Target: a mean nearest-neighbour distance of 2.425 Å for Mo2SeS3 (R3m), to within 0.001 Å. Variable: biaxial strain in the (0001) plane. Calculations: MACE-MPA-0+D3(BJ), MACE. Calculations are available only at -3, -2, -1 and 0 %.

Starting at 0 %, the value obtained is 2.431 Å. It is known that stretching a crystal usually moves its atoms apart. As the value so far is too high, the search continued with −2 %. The result was 2.419 Å.

A straight line through the last two results puts the target near −1.0 %. At −1 %, the nearest setting available, the value is 2.425 Å. This satisfies the tolerance for the target value 2.425 Å, and the search ends after three runs.

The table below gives every run in chronological order.

```
strain (%),mean nearest-neighbour distance (Å)
0,2.431
-2,2.419
-1,2.425
```